# A target band gap among crystals that contain lithium

Which of 13 crystals that contain lithium has a band gap of 3.168 eV, within 0.200 eV? We calculate the band gap for one candidate at a time, with r2SCAN in VASP 6.6.1. All structures are first relaxed with PBEsol. Only then do we compute the values.

The mean atomic mass of every candidate is already known. The table lists it.

| candidate | structure | mean atomic mass (u) |
|---|---|---|
| Li2MnF6 | P-31c | 20.3 |
| LiZnPSe4 | I-4 | 59.9 |
| LiAl4Cu3O8 | C2 | 27.1 |
| Li8HfO6 | R-3 | 22.0 |
| Li4NCl | R-3m | 12.9 |
| NaLiO2 | Cmcm | 15.5 |
| Li2Ga2CdSn | R3m | 64.1 |
| LiAlO2 | P4_12_12 | 16.5 |
| LiBi | P4/mmm | 108.0 |
| Na2Li2ScNbN4 | Pm | 25.4 |
| Li2ZnGeO4 | C2/m | 27.0 |
| Li2O | Pn-3m | 10.0 |
| Li2InAg | F-43m | 59.1 |

For crystals that contain lithium, earlier results link the two properties: when the mean atomic mass is higher, the band gap is mostly smaller. We choose candidates with this in mind.

1. First we calculate NaLiO2. We get 2.684 eV.
2. This is too low. So we pick a crystal with a lower mean atomic mass: Li2O, with 10.0 u. It gives 3.300 eV.

This is the crystal we are looking for, so the search ends.